## Screening of crystals that contain gallium for a chosen volume per atom

Target: a volume per atom of 13.35 Å³, within 0.60 Å³. Candidates: 8 crystals that contain gallium. Each is calculated in turn with HSE06 in VASP 6.6.1. The candidates and their known mean atomic masses are as follows.

| candidate | mean atomic mass (u) |
|---|---|
| GaHgSbTe (R3m) | 129.9 |
| AlGaAu2Se4 (I-4) | 100.8 |
| GaAl3N4 (P3m1) | 25.8 |
| GaIn6P7 (R3) | 69.7 |
| Sc2GaInN4 (P2/m) | 41.3 |
| Ga2TeSe (Ima2) | 86.5 |
| GaInAg2O4 (P2/c) | 58.0 |
| Ga4Si2SeS (I-4) | 55.8 |

Earlier results cover crystals that contain gallium. Within this group, the volume per atom is mostly larger when the mean atomic mass is higher. This trend guides the next choice. GaHgSbTe is calculated first. It gives 31.80 Å³. Since the value is too high, GaInAg2O4 follows. Its mean atomic mass of 58.0 u is lower. The calculation gives 13.40 Å³. This crystal matches the target of 13.35 Å³. The search is complete after two runs.